This entry searches 13 films that contain tin for a surface energy of 1.758 J/m² within 0.070 J/m², calculating one candidate at a time by LDA in CP2K 2026.2.

For each candidate, the table gives its mean nearest-neighbour distance from earlier calculations.

```
candidate       crystal structure    film  mean nearest-neighbour distance (Å)
SnSO(001)                   P2_13   5.7 Å                                2.144
TiSnO4(010)                  Cmmm  13.3 Å                                1.938
Si5SnC6(10-10)               P31m   4.8 Å                                1.799
SnPb4Se5(010)                R-3m   6.4 Å                                2.770
CaSnO3(10-11)                 R-3  18.2 Å                                2.058
Ge2SnN4(010)               P2_1/m   8.0 Å                                1.808
Sn3Te2Se(010)                C2/m  19.7 Å                                2.924
GeSn2C(11-20)                 R3m   7.8 Å                                2.238
CdSnTe2(11-20)               R-3m   4.4 Å                                2.809
Ni3Sn(10-10)             P6_3/mmc   9.1 Å                                2.443
CoSn(10-10)                P6/mmm  15.1 Å                                2.527
Ni3Sn2Bi2(001)               C2/m   5.2 Å                                2.507
CuAg2Sn(100)               Pmn2_1   4.6 Å                                2.712
```

Earlier results for films that contain tin show that those with a larger mean nearest-neighbour distance mostly have a lower surface energy, and I use this to guide the choice.

A first calculation, for Si5SnC6(10-10), gives a surface energy of 3.030 J/m². The value exceeds the target. Next comes Ni3Sn(10-10), with a larger mean nearest-neighbour distance of 2.443 Å, and it gives 1.692 J/m². With this result the crystal matches the target, and I stop.